We sought the pressure at which the lattice parameter a of AlBN2 (P-3m1) reached 2.853 Å to within 0.001 Å, using PBE+D3(BJ) calculations in VASP 6.6.1. Only the settings 0, 1.5, 3, 4.5 and 6 GPa were accessible to the calculations.

At 0 GPa, the first result was 2.868 Å. The value was too high. Since pressure usually shortens the lattice parameters, the next run used 1.5 GPa, which gave 2.862 Å. Moving further in the same direction, we ran at 3 GPa and obtained 2.857 Å. Following a straight line through the previous two runs to about 4.2 GPa, we ran at the nearest setting, 4.5 GPa, and obtained 2.852 Å. This was within the tolerance, and the search ended after four runs.